**Choosing the share of Al replaced by In to tune the band gap of AlN (wurtzite)**

Using VASP and PBE, we sought the share of Al replaced by In at which the band gap of AlN (wurtzite) comes to 0.57 eV, with a tolerance of 0.10 eV. All crystal structures had been relaxed with PBEsol before these calculations. The possible settings are 0, 16.7, 66.7, 83.3 and 100 %, and no others.

Starting at 16.7 %, we obtain 3.08 eV. That is too high, and one run does not show which way to go, so a second run follows at 83.3 %. It gives 0.31 eV.

With the target between the values at 16.7 % and 83.3 %, a run at 66.7 % follows, giving 1.01 eV. No setting meets the target. 66.7 % and 83.3 % are neighbouring settings whose results bracket 0.57 eV, but neither is within tolerance. The closest is 83.3 %, with 0.31 eV, and a straight line between the two reaches the target at about 77 %.